A search among crystals of space group P4/nmm for a given maximum zone-centre phonon frequency without LO shift

The goal is a maximum zone-centre phonon frequency without LO shift of 401.57 cm⁻¹, within 20.00 cm⁻¹. We test 9 crystals of space group P4/nmm one by one, using SevenNet-l3i5 in SevenNet. Earlier calculations provide the following values of volume per atom.

| candidate | volume per atom (Å³) |
|---|---|
| CaClF | 17.78 |
| ZrAgSiAs | 17.99 |
| CaGaC | 18.12 |
| LiZrSiAs | 17.08 |
| HgHF | 12.29 |
| ThBiSe | 28.67 |
| AgBiTeO | 21.79 |
| MgAlSi | 18.16 |
| Pt2Sb | 18.75 |

For crystals of space group P4/nmm, volume per atom and maximum zone-centre phonon frequency without LO shift mostly move in opposite directions in earlier results. A larger volume per atom therefore suggests a lower maximum zone-centre phonon frequency without LO shift.

The search begins with Pt2Sb, which gives 175.88 cm⁻¹. Since this is too low, a crystal with a smaller volume per atom is taken next: HgHF, with a volume per atom of 12.29 Å³, which gives 634.20 cm⁻¹. A linear estimate from the last two results points to a volume per atom near 15.57 Å³. The closest remaining candidate is LiZrSiAs (17.08 Å³). Its result is 399.83 cm⁻¹. The tolerance is met. The search is complete after three runs.